**Searching crystals that contain lead for a desired formation energy**

The question here is which of 16 crystals that contain lead has a formation energy of -2.1584 eV/atom to within 0.1000 eV/atom. We calculate the formation energy candidate by candidate with r2SCAN+rVV10, using the unnamed code. For guidance we list the known mean atomic mass of each candidate:

| candidate | structure | mean atomic mass (u) |
|---|---|---|
| GePb5C4 | R3m | 115.7 |
| ScPbPI2 | P-6m2 | 107.4 |
| CaSn2PbO6 | P4/mmm | 58.1 |
| SrPbO3 | cubic perovskite | 68.6 |
| GePb3Se4 | C2/m | 126.3 |
| Si3Sn2Pb2C3 | R3m | 77.2 |
| HgSnPb4Te6 | P-3m1 | 159.5 |
| ZrTiPb2O6 | Pmm2 | 64.9 |
| BaSn2PbO6 | P4/mmm | 67.8 |
| LuPbAsI2 | P-6m2 | 142.2 |
| CaTi2PbO6 | P4mm | 43.9 |
| ZrHfPb2O6 | P4/mmm | 78.0 |
| TaInPb2O6 | P4/mmm | 80.6 |
| CaZr2PbO6 | P4/mmm | 52.6 |
| PbBiAsI2 | P-6m2 | 149.0 |
| TiSnPb2O6 | P4mm | 67.7 |

For crystals that contain lead, earlier results indicate that the formation energy is mostly higher where the mean atomic mass is higher. We rely on this when choosing candidates.

For LuPbAsI2, the first candidate, we obtain -0.6798 eV/atom. Since the value is too high, the next candidate should have a lower mean atomic mass. We chose ScPbPI2, with 107.4 u, and found -0.7257 eV/atom. The result exceeds the target, which points to a lower mean atomic mass. We therefore take TiSnPb2O6 (67.7 u) and obtain -2.1300 eV/atom. This meets the target of -2.1584 eV/atom within the tolerance, so the search ends with this crystal.